The search covers 12 crystals of two elements and looks for a mean nearest-neighbour distance of 2.36 Å within 0.04 Å. Each candidate is calculated in turn with PET-MAD-S 1.6 in UPET 0.3.1.

The mean atomic mass is available for all candidates beforehand:

| candidate | mean atomic mass (u) |
|---|---|
| Sc2Tl (P6_3/mmc) | 98 |
| BaSe (rock salt) | 108 |
| Cu2Pt (C2/m) | 107 |
| Si7Ge (Amm2) | 34 |
| SiGe (Pmma) | 50 |
| GeSn (Pmma) | 96 |
| Na5Li (P-3m1) | 20 |
| Si3Sn (Fmm2) | 51 |
| Na2F3 (R-3c) | 21 |
| MgO (wurtzite) | 20 |
| CuRh3 (Cu3Au type) | 93 |
| SnPb (NiAs type) | 163 |

For crystals of two elements, the mean nearest-neighbour distance is mostly larger where the mean atomic mass is higher, according to earlier results. The next candidate is chosen on this basis.

The first candidate is CuRh3, with a mean nearest-neighbour distance of 2.66 Å. The result lies above the target, so the search moves to a lower mean atomic mass. Si3Sn, at 51 u, gives 2.42 Å. From a straight line through the last two runs, the target lies near a mean atomic mass of 40 u. Si7Ge (34 u) is nearest among the rest and gives 2.36 Å. The crystal therefore meets the target 2.36 Å, which completes the search.